Calculations with PBE in ABINIT, one candidate at a time, look for a bulk modulus of 69 GPa within 6 GPa among 10 crystals that contain silicon. Below are the mean nearest-neighbour distances of all candidates, as calculated earlier.

| candidate | structure | mean nearest-neighbour distance (Å) |
|---|---|---|
| Si3C5 | P-43m | 1.7451 |
| BaSi2 | P4_332 | 2.7770 |
| Si3Sn5 | P-43m | 2.6757 |
| Mg4SiSnO8 | F-43m | 1.8863 |
| Si7Sn | P-43m | 2.4133 |
| SiC | P6_3mc | 1.8939 |
| SiC | wurtzite | 1.8933 |
| Si3Ge5 | P-43m | 2.4358 |
| SiGe | P-6m2 | 2.3991 |
| SiSn | P-6m2 | 2.5048 |

The search is guided by earlier results for crystals that contain silicon: where the mean nearest-neighbour distance is larger, the bulk modulus is mostly lower. Candidate 1 is Si3Sn5, with a bulk modulus of 49 GPa. Below the target, so a smaller mean nearest-neighbour distance is tried next. SiSn, at 2.5048 Å, gives 56 GPa. Since the target is undershot, the next candidate is Si7Sn, whose mean nearest-neighbour distance is smaller at 2.4133 Å, and it returns 78 GPa. Linear estimate: mean nearest-neighbour distance of about 2.4507 Å. Closest remaining candidate Si3Ge5 (2.4358 Å) gives 71 GPa. Match found after four runs: this crystal meets 69 GPa within tolerance.